Target: a density of 4.4 g/cm³ (within 0.3 g/cm³) among 13 crystals that contain silicon. Candidates are calculated one at a time with PBEsol using the unnamed code.

The mean atomic mass is already known for each candidate:

| candidate | mean atomic mass (u) |
|---|---|
| TaWSiC (P3m1) | 101.22 |
| Si3SnC2 (Cm) | 37.83 |
| Si2Ge3Sn (P3m1) | 65.46 |
| Hf2SiSnO8 (Cmm2) | 52.65 |
| HfTiSi2 (Pmc2_1) | 70.63 |
| ZrTaSi2 (P4/mmm) | 82.09 |
| SiSn3O8 (Cmmm) | 42.68 |
| CaMn2Si4O12 (C2) | 23.91 |
| ZrTiSi (P-62m) | 55.73 |
| Si2SnCS8 (P3m1) | 36.95 |
| AlFe2Si (Heusler) | 41.69 |
| CePd2Si2 (I4/mmm) | 81.83 |
| NbW2SiGe5 (Cm) | 94.65 |

In earlier results for crystals that contain silicon, those whose mean atomic mass is higher mostly have a higher density. The selection follows this rule, restricted to crystals that contain silicon.

SiSn3O8 comes first and gives 6.4 g/cm³.

The result exceeds the target. Next is CaMn2Si4O12, whose mean atomic mass is lower at 23.91 u, and it gives 3.6 g/cm³.

Linear estimate: a mean atomic mass of about 29.27 u. The nearest remaining candidate, Si2SnCS8 (36.95 u), gives 1.5 g/cm³.

With Si2SnCS8, the result moved the wrong way despite its mean atomic mass. Other factors play a part, and the search goes on. The next candidate, AlFe2Si, has a higher mean atomic mass of 41.69 u and gives 6.5 g/cm³.

By linear estimate from the last two results, the target lies near a mean atomic mass of 39.70 u. The closest remaining candidate, Si3SnC2 at 37.83 u, gives 4.2 g/cm³.

The value lies within the tolerance, so this crystal is the answer to the search.